Finding the biaxial strain in the (001) plane that gives a target density for ZnCdO2 (Cm)

Question: at what biaxial strain in the (001) plane does the density of ZnCdO2 (Cm) reach 6.37 g/cm³, within 0.01 g/cm³? I answered this with PET-MAD-S 1.6 calculations in UPET. Only -2, -1, 0, +1 and +2 % can be run, and nothing in between.

I began at 0 % and got 6.30 g/cm³.

The value so far is too low. Since stretching a crystal usually lowers its density, the next setting to try is −1 %, which gives 6.33 g/cm³.

A straight line through the last two runs hits the target at about −2.3 %. The nearest available setting is −2 %, which gives 6.37 g/cm³.

This meets the target within the tolerance. Total: three runs.